Among 15 crystals of three elements, we look for an effective hole mass of 2.103 mₑ within 0.080 mₑ, running r2SCAN calculations in VASP for one candidate at a time. A relaxation with PBE provides the crystal structures for these calculations. Earlier calculations provide the minimum direct gap of each candidate, listed below.

\begin{tabular}{lrr}
\hline
candidate & structure & minimum direct gap (eV) \\
\hline
CdPbTe2 & R3m & 1.4 \\
Ge2CO6 & C2 & 4.1 \\
HfSiO4 & P2\_1/m & 5.3 \\
YTaO4 & I4\_1md & 4.0 \\
ZrGeO3 & Amm2 & 3.4 \\
SiCO4 & C222\_1 & 7.1 \\
AlIn3P4 & P-43m & 1.5 \\
ZrSi5N8 & R-3m & 2.1 \\
Al4As3P & R3m & 2.5 \\
HfTiO4 & R-3m & 2.1 \\
ScBN2 & Cm & 1.0 \\
ScTaO4 & I-4m2 & 3.4 \\
Li2HCl & P4/mbm & 3.6 \\
GaInP2 & P3m1 & 1.0 \\
Pb6Se5O & C2/m & 0.7 \\
\hline
\end{tabular}

The choice follows a trend from earlier results for crystals of three elements: where the minimum direct gap is larger, the effective hole mass is mostly larger.

Our first calculation, for HfSiO4, yields an effective hole mass of 2.350 mₑ. Too high. We therefore turn to Ge2CO6, whose minimum direct gap is smaller at 4.1 eV, and obtain 3.617 mₑ. For Ge2CO6, the value moves the wrong way despite its minimum direct gap. So minimum direct gap is not the only factor, and the search continues. We are above the target and move to a smaller minimum direct gap: CdPbTe2, at 1.4 eV, yields 0.595 mₑ. By linear estimate from the last two results, the target lies near a minimum direct gap of 2.7 eV. The closest remaining candidate, Al4As3P at 2.5 eV, gives 0.288 mₑ. Al4As3P does not follow the rule of thumb: its result moves away from the target. Other factors besides minimum direct gap play a part, and we keep searching. To bring the value up, we take YTaO4, a crystal with a larger minimum direct gap of 4.0 eV. The result is 2.136 mₑ. With this result the crystal matches 2.103 mₑ, and the search stops after five runs.